Runs with PBE+D2 in Quantum ESPRESSO are made on 11 crystals of two elements, one candidate at a time, to find one with a mean nearest-neighbour distance of 2.447 Å to within 0.020 Å.

Below, for each candidate, is its mean atomic mass, which is known beforehand.

```
candidate	mean atomic mass (u)
AlN (rock salt)	20.49
NiPd (WC type)	82.56
NbMo (P2/m)	94.43
CuI (wurtzite)	95.22
CuI (P-3m1)	95.22
AlAs (wurtzite)	50.95
InN (zinc blende)	64.41
CuI (rock salt)	95.22
MnCl2 (fluorite)	41.95
LiPd (WC type)	56.68
Si5Ge3 (P-43m)	44.79
```

Previous results suggest that, for crystals of two elements, the mean nearest-neighbour distance is mostly larger where the mean atomic mass is higher. Candidates are picked with this in mind.

1. First up is LiPd, which gives 2.567 Å.
2. Since that is too high, Si5Ge3 is run next for its lower mean atomic mass (44.79 u). It gives 2.361 Å.
3. A straight line through the last two results puts the target at a mean atomic mass of about 49.75 u. Of those left, AlAs (50.95 u) is nearest, and it gives 2.443 Å.

That is the one. Three runs in all.